Using PBE in the unnamed code, we look for the strain along [0001] under uniaxial stress at which SiGe (wurtzite) has a minimum optical phonon frequency of 62.52 cm⁻¹, give or take 0.90 cm⁻¹. The workflow supports runs at -3.6, -2.4, -1.2 and 0 % and at no other settings.

The first run, at -1.2 %, gives 67.55 cm⁻¹. Too high so far. Since one run gives no direction, we add a run at 0 % and get 71.25 cm⁻¹. Drawing a straight line through the last two results puts the target at about -2.8 %. We run at -2.4 %, the closest setting available, and get 62.06 cm⁻¹. This is close enough to the target of 62.52 cm⁻¹, and the search ends after three runs.

Below is the full list of runs described so far, in the order in which they were made.

| strain (%) | min. optical phonon at Γ (cm⁻¹) |
|---|---|
| -1.2 | 67.55 |
| 0 | 71.25 |
| -2.4 | 62.06 |